Among 13 crystals of two elements, one with a Young's modulus of 56.81 GPa, within 7.00 GPa, was sought. Candidates were calculated one after another with PBEsol in VASP. Each candidate's volume per atom, as obtained in earlier calculations, is given in the following table.

\begin{tabular}{lrr}
\hline
candidate & structure & volume per atom (Å³) \\
\hline
V2Ga & I4/mmm & 13.469 \\
NiSe2 & Pa-3 & 16.537 \\
ZrAl3 & Cu3Au type & 16.894 \\
TaV & CsCl type & 15.357 \\
NiO & R-3m & 8.743 \\
CaIn3 & Cu3Au type & 24.919 \\
TaPt & P4/nmm & 16.432 \\
Al2Cu & antifluorite & 15.672 \\
LiGa3 & Cu3Au type & 15.915 \\
ZrB & rock salt & 14.386 \\
NbFe3 & Cu3Au type & 11.886 \\
Al2Pd & antifluorite & 17.018 \\
NaCl & P6\_3/mmc & 26.901 \\
\hline
\end{tabular}

Earlier data on crystals of two elements linked a larger volume per atom with a lower Young's modulus in most cases. This relation, limited to crystals of two elements, directed the search.

For NbFe3, the first candidate, the result was 236.05 GPa.

Too high. A larger volume per atom was sought, and CaIn3, at 24.919 Å³, gave 60.70 GPa.

This was the crystal sought, and the search for 56.81 GPa ended after two runs.